At which biaxial strain in the (001) plane does the in-plane stress of HfTi3Si4 (Pm) reach −3.11 GPa, within 0.30 GPa? I answer this with PBEsol calculations in VASP 6.6.1. Keep in mind that the calculations cover just -1, -0.5, +0.5 and +1 %. Values in between were not computed.

I start at +0.5 % and get 1.44 GPa.

The value so far is too high. Since more stretching needs more tensile stress, I know which side to search on, and I try −1 % next. It gives −2.98 GPa.

That is close enough to −3.11 GPa, and the search ends.